Here I determine the biaxial strain in its plane at which Hf2TiSe3S3 (single layer) reaches a minimum direct gap of 0.70 eV, within 0.01 eV, by calculation with WC in FLEUR MaX-R8.1. The geometries come from a prior relaxation with PBE. For the calculations, I am limited to 0, +1, +2 and +3 %.

A first run at +2 % yields 0.76 eV. The value is above the target. To learn which direction lowers it, I run a second point at +3 % and get 0.78 eV. Wrong direction. I switch to the other side, at +1 %, and find 0.73 eV. I draw a straight line through the last two results. It meets the target near -0.2 %, so I run at 0 %, the closest setting, and get 0.70 eV. With this I have met the target of 0.70 eV after four runs.